Selecting among crystals of space group R3m by minimum direct gap

Target: a minimum direct gap of 1.3 eV, within 0.1 eV. Candidates: 10 crystals of space group R3m. Method: PBE in VASP, one crystal per run.

The formation energies of the candidates, known from earlier calculations, are as follows:

```
candidate    formation energy (eV/atom)
NaCuBrCl                         −0.940
Al4GaSb2As3                      −0.313
Zn4SnTeSe4                       −0.416
Zn5TeSe2S2                       −0.654
Al3In2As3P2                      −0.385
YSc2InN4                         −1.272
Cs2GaTlI3F3                      −1.489
Zn4GeO5                          −1.258
ScZn3InO6                        −1.898
ZnSiN2                           −0.467
```

Among crystals of space group R3m, a higher formation energy has mostly gone with a smaller minimum direct gap in earlier results, and this guides which candidate to try next.

The calculation for Al3In2As3P2, our first candidate, returns 0.7 eV. The result falls short, so we pick Zn4GeO5, with a lower formation energy of −1.258 eV/atom. Its result is 0.8 eV. To bring the value up toward the target, we try a lower formation energy. ScZn3InO6, at −1.898 eV/atom, gives 1.3 eV. This crystal meets the target of 1.3 eV within the tolerance, so it is the one we were looking for, found after three runs.